Selecting from crystals that contain hafnium by density of states near the Fermi level

The task is to find which of 12 crystals that contain hafnium has a density of states near the Fermi level of 1.17 states/eV per atom, within 0.02 states/eV per atom. The density of states near the Fermi level is calculated for one candidate at a time, with PBE in CP2K. Previous calculations provide the mean nearest-neighbour distance of all candidates. The table below lists them.

| candidate | structure | mean nearest-neighbour distance (Å) |
|---|---|---|
| ZrHfTi2Si4 | Pmmm | 2.6915 |
| HfSi4Ge5 | Cm | 2.4411 |
| HfSnS4 | R-3m | 2.6657 |
| Hf4CdPt | C2/m | 2.9434 |
| HfNi2Si2 | I4/mmm | 2.3895 |
| Hf2CoNi2Si4 | Imm2 | 2.4019 |
| HfTiNO | R3m | 2.1640 |
| Hf5Ta | P-62m | 3.0835 |
| ZrHfSiN3 | P3m1 | 2.0916 |
| HfTi2TaN4 | I-4m2 | 2.1679 |
| HfTi3P3C | R3m | 2.4057 |
| HfWC2 | Pmm2 | 2.2193 |

Among crystals that contain hafnium, a larger mean nearest-neighbour distance mostly goes with a higher density of states near the Fermi level. The search uses this to pick candidates.

The first candidate is HfTi2TaN4. Its density of states near the Fermi level comes out as 0.42 states/eV per atom. The result is too low. So the search turns to a larger mean nearest-neighbour distance. The choice is Hf5Ta, at 3.0835 Å. Its result is 1.16 states/eV per atom. The result matches the target of 1.17 states/eV per atom within the tolerance. The search ends with this crystal.